We look for the biaxial strain in the (100) plane that brings the volume per atom of SrCaCu2Se4 (P4/mmm) to 23.460 Å³ (tolerance 0.040 Å³), calculating with MACE-MPA-0 in MACE 0.3.16. The available settings are -2.25, -1.5, -0.75 and 0 %, and no others.

The search begins at 0 %, with a result of 24.228 Å³. We are too high at the moment. Since stretching a crystal usually gives it more volume, -0.75 % is the sensible next step. It comes out at 23.991 Å³. Drawing a straight line through the last two results gives roughly -2.43 %. The nearest setting we can use is -2.25 %, and it gives 23.455 Å³. Close enough to the target of 23.460 Å³. The search ends after three runs.

The table below lists every run so far, earliest first.

```
strain (%),volume per atom (Å³)
0,24.228
-0.75,23.991
-2.25,23.455
```